Which pressure gives GeC (P3m1) a minimum direct gap of 3.407 eV, within 0.020 eV? We answer this with LDA calculations in SIESTA. Before these calculations, we relax the crystal structures with r2SCAN. We restrict the search to 0, 5, 10 and 20 GPa, since these are the only settings at which a run is possible.

A first calculation at 0 GPa gives 3.211 eV.
Our first choice is the setting at one end of the range, and the result is too low. Only one side is left to search. We continue with 5 GPa, which gives 3.413 eV.
With this value inside the tolerance, the search is complete after two runs.
Between the runs, an interpolation places exactly 3.407 eV at about 4.85 GPa.